**Finding the right share of Ga replaced by Ge for the distance to the site's neighbours of GaSb (zinc blende)**

Our aim was to tune the share of Ga replaced by Ge until the distance to the site's neighbours of GaSb (zinc blende) came within 0.0030 Å of 2.6494 Å. All runs were done in VASP with PBEsol. The runs were limited to 0, 6.25, 12.5 and 25 %, so no other settings were available to us.

At 6.25 %, the result is 2.6998 Å. This is too high, and one run cannot tell us which way to go, so we tried 12.5 % next. It gives 2.7130 Å.

The last step went the wrong way, so we tried 0 %, on the other side. It gives 2.6474 Å. This is close enough to 2.6494 Å, and we are done after three runs. To hit 2.6494 Å exactly, interpolation between the runs suggests a setting of about 0.24 %.